Finding the strain along [100] under uniaxial stress that gives Hf2Ti7 (Amm2) the wanted mean nearest-neighbour distance

At which strain along [100] under uniaxial stress does the mean nearest-neighbour distance of Hf2Ti7 (Amm2) reach 2.6971 Å, within 0.0003 Å? I answer this question with AM05 calculations in VASP. The settings at which I am able to carry out runs are 0, +1, +2 and +3 %.

I start with a run at 0 % and obtain 2.6827 Å. My result is too low at this point. Since stretching a crystal usually moves its atoms apart, the next setting should be +1 %. It gives 2.6900 Å. A straight line through the last two runs reaches the target at about +2.0 %. The nearest setting available is +2 %, which gives 2.6965 Å. The last step went the right way but not far enough, so I go further, to +3 %. It gives 2.6981 Å. Neither +2 % nor +3 % gives a result within the tolerance, although the target of 2.6971 Å lies between them and no setting is available in between. The closest is +2 % with 2.6965 Å. Interpolating linearly, I estimate that the target is reached at about +2.4 %.